We search 10 crystals that contain aluminium for one with a bulk modulus of 173 GPa within 4 GPa, calculating bulk modulus with PET-OMat-S in UPET for one candidate at a time.

Previously calculated formation energies for all candidates are as follows.

```
candidate          formation energy (eV/atom)
CaYAl8 (Cmmm)                          -0.218
ZrAl2Cu (P4/nmm)                       -0.314
TaAl2Rh (P4/mmm)                       -0.465
Al2Cu2Pt (C2/m)                        -0.510
MnZnAlCu (P4mm)                        -0.157
Al6CoRh (P-6m2)                        -0.516
AlInAs2 (P3m1)                         -0.325
Y2ScAlN4 (R-3m)                        -1.555
Al8PtRh2Ru (C2/m)                      -0.646
Al6Sb3As2P (Pm)                        -0.296
```

Candidates are ordered using a trend found earlier for crystals that contain aluminium, in which a higher formation energy mostly goes with a lower bulk modulus. The first candidate, Al6CoRh, gives a bulk modulus of 128 GPa. The value falls short of the target. Al8PtRh2Ru, whose formation energy is lower at -0.646 eV/atom, is calculated next. It gives 128 GPa. The last value lies below the target. Moving to a lower formation energy, Y2ScAlN4 (-1.555 eV/atom) is calculated, and 172 GPa is obtained. The crystal therefore matches the target of 173 GPa within tolerance, after three runs.